## A search over the pressure for a target isotopically pure lattice thermal conductivity at 300 K of LiZnP (half-Heusler)

We seek the pressure at which LiZnP (half-Heusler) has an isotopically pure lattice thermal conductivity at 300 K of 30 W/(m K). A deviation of 1 W/(m K) is accepted. The isotopically pure lattice thermal conductivity at 300 K is calculated with PET-OMat-S, using UPET 0.3.1. Calculations are available only at the following settings: 0, 4, 8 and 12 GPa.

At 0 GPa, the starting point, the value is 8 W/(m K).

The value from the first run is too low. That run used the outermost setting, so nothing lies further in that direction. We therefore turn to 4 GPa, and obtain 13 W/(m K).

The direction was correct, yet the target was not reached. We continue to 8 GPa. The result is 21 W/(m K).

A linear estimate from the last two results points to about 12.5 GPa. We take the closest setting, 12 GPa, and obtain 30 W/(m K).

This lies within the tolerance of the target, so the search ends.